For YScGaN3 (P3m1), the biaxial strain in the (0001) plane giving a volume per atom of 11.395 Å³, to within 0.030 Å³, was sought through a series of calculations with PBEsol in Quantum ESPRESSO. Only the settings -3.6, -2.4, -1.2 and 0 % were open to calculation.

The first run, at 0 %, gave 11.582 Å³.

-2.4 % was tried next and gave 11.173 Å³. It had been chosen because the value was too high and because stretching a crystal usually gives it more volume.

From the last two runs, a linear estimate placed the target at roughly -1.1 %. The nearest setting available was -1.2 %, which gave 11.378 Å³.

This lay within the tolerance, and no further settings were tried.

The runs were entered in the following table in the order in which they were performed.

| strain (%) | volume per atom (Å³) |
|---|---|
| 0 | 11.582 |
| -2.4 | 11.173 |
| -1.2 | 11.378 |